At what pressure does Mn2AlB2 (Cmmm) reach a lattice parameter c of 2.7876 Å, within 0.0010 Å? I addressed this with a series of PBEsol calculations in VASP 6.6.1. Calculations can be carried out only at the following settings: 0, 2.5, 5 and 7.5 GPa.

The first run, at 0 GPa, gave 2.7975 Å. It is known that pressure usually shortens the lattice parameters. As my value so far was too high, I moved to 2.5 GPa, where the calculation gave 2.7873 Å. With this value inside the tolerance, I stopped the search after two runs in total.